## Which biaxial strain in the (001) plane gives TiSiO4 (Pnc2) the density I want

This page records a search for the biaxial strain in the (001) plane that brings the density of TiSiO4 (Pnc2) to 4.39 g/cm³ (tolerance 0.01 g/cm³), using PBE in VASP 6.6.1. The only settings available for runs are -3, -2, -1 and 0 %.

The first run, at −1 %, gives 4.30 g/cm³. The result so far is too low. Since stretching a crystal usually lowers its density, I moved to −2 %, which gives 4.34 g/cm³. From a linear estimate over the last two runs, the target should be near −3.2 %. The nearest setting I can use is −3 %: 4.39 g/cm³. The target of 4.39 g/cm³ is met within the tolerance, and the search stops.